Searching crystals that contain aluminium for a target effective electron mass

This record follows a search through 11 crystals that contain aluminium for an effective electron mass of 0.303 mₑ, within 0.020 mₑ. Each candidate is calculated in turn with WC, using GPAW. The atomic positions and cell shapes were taken from a prior relaxation with PBE. Earlier calculations provide the minimum direct gap for all candidates. They are collected here.

| candidate | structure | minimum direct gap (eV) |
|---|---|---|
| Al4Ga3As6P | Cm | 1.101 |
| BaHfAl2O6 | P4/mmm | 2.435 |
| AlGaBAs3 | C222_1 | 1.075 |
| AlGa3O6 | Cm | 2.410 |
| Al2InSbAs2 | Cm | 0.515 |
| AlGaInP3 | P3m1 | 0.922 |
| HfAl2GeO6 | P4/mmm | 2.407 |
| AlGaBSb3 | C222_1 | 0.459 |
| Sc2AlGaO6 | Cm | 3.584 |
| AlGaCu2O4 | P-3m1 | 1.901 |
| AlGaSbP | I2_12_12_1 | 0.348 |

For crystals that contain aluminium, earlier results suggest that a larger minimum direct gap usually comes with a larger effective electron mass, and the search follows this.

The search begins with Al4Ga3As6P, and the result is 0.076 mₑ. Since the value falls short of the target, BaHfAl2O6 was taken next because of its larger minimum direct gap of 2.435 eV. The result is 0.535 mₑ. A linear estimate from the last two results points to a minimum direct gap of about 1.761 eV. The closest candidate left is AlGaCu2O4, at 1.901 eV. It gives 0.518 mₑ. No candidate was found. Going by the results collected and the rule used to choose candidates, a crystal that meets the target would have a minimum direct gap between 1.101 eV and 1.901 eV. None of the candidates still untried falls there. The best result, 0.518 mₑ, belongs to AlGaCu2O4.